# Looking for a crystal with a chosen transverse speed of sound among crystals of space group I4/mmm

I tried to identify which of 10 crystals of space group I4/mmm has a transverse speed of sound matching 2.233 km/s within 0.080 km/s. For this I ran PBEsol calculations in the unnamed plane-wave code, one candidate at a time.

For each candidate, the mean nearest-neighbour distance is known from earlier calculations, as shown in the following table.

```
candidate    mean nearest-neighbour distance (Å)
Nb2Si2C3                                  2.0808
Sc2Zn4FeGe2                               2.5707
Ta8Au                                     2.8185
K2Na4MnCl8                                2.7330
TaGa3                                     2.6702
Ba2CuTeO6                                 2.1311
TaAl3                                     2.7075
NbPt8                                     2.7377
LiHf2                                     3.0029
NbMo2                                     2.7297
```

For crystals of space group I4/mmm, earlier results suggest that the transverse speed of sound is mostly lower when the mean nearest-neighbour distance is larger. I used this rule to pick candidates.

My first calculation was for NbMo2, with a result of 3.257 km/s. Because the result was too high, I looked for a larger mean nearest-neighbour distance and chose LiHf2 at 3.0029 Å. I got 1.746 km/s. I drew a straight line through my last two results, which reaches the target at a mean nearest-neighbour distance of roughly 2.9148 Å. I therefore chose Ta8Au, whose mean nearest-neighbour distance is 2.8185 Å, and got 2.086 km/s. A linear estimate from the last two results pointed to a mean nearest-neighbour distance of about 2.7388 Å. I picked NbPt8, with 2.7377 Å, as the closest remaining crystal and obtained 2.223 km/s. That meets the target of 2.233 km/s within the tolerance, so this is the crystal I wanted, found after four runs.